Goal: the strain along [110] under uniaxial stress at which the mean nearest-neighbour distance of AlP (zinc blende) reaches 2.3569 Å, within 0.0006 Å. Calculations with PBEsol in Quantum ESPRESSO answer this. The available settings are limited to -1.6, -0.8, 0, +0.8 and +1.6 %.

Run 1 at 0 % gives 2.3675 Å. It is known that stretching a crystal usually moves its atoms apart. With the value too high, the next setting is -1.6 %, and it gives 2.3569 Å. This is within tolerance of the target, so the search ends.